Which of 10 crystals of space group R3 has a Debye temperature of 273 K, within 10 K? To answer this, the Debye temperature is calculated for one candidate at a time with PET-OMat-S in UPET 0.3.1.

For each candidate, the mean nearest-neighbour distance is known from earlier calculations and is given here.

```
candidate   mean nearest-neighbour distance (Å)
Al2FeBiO6                                 1.958
NiAuSn2                                   2.636
Co6NiPdSi8                                2.327
ZrTi2MnO6                                 2.028
Ru4SiC3                                   2.025
Sc2AlGaO6                                 1.965
Ga3InS6                                   2.431
Ge7Sn5                                    2.586
Co3RuSi3Ge                                2.344
Hf2FeAgO6                                 2.073
```

Guided by earlier results for crystals of space group R3, in which a larger mean nearest-neighbour distance mostly came with a lower Debye temperature, the search picks its candidates accordingly.

1. The first candidate is Co6NiPdSi8, with a calculated Debye temperature of 548 K.
2. Since the result exceeds the target, the next candidate is NiAuSn2, with a larger mean nearest-neighbour distance of 2.636 Å. Its result is 190 K.
3. The last two results, on a straight line, point to a mean nearest-neighbour distance near 2.564 Å. Among the candidates not yet calculated, Ge7Sn5 (2.586 Å) lies nearest and gives 256 K.
4. Since the result falls short of the target, the next candidate is Ga3InS6, with a smaller mean nearest-neighbour distance of 2.431 Å. Its result is 278 K.

That crystal meets the target of 273 K, and the search stops here.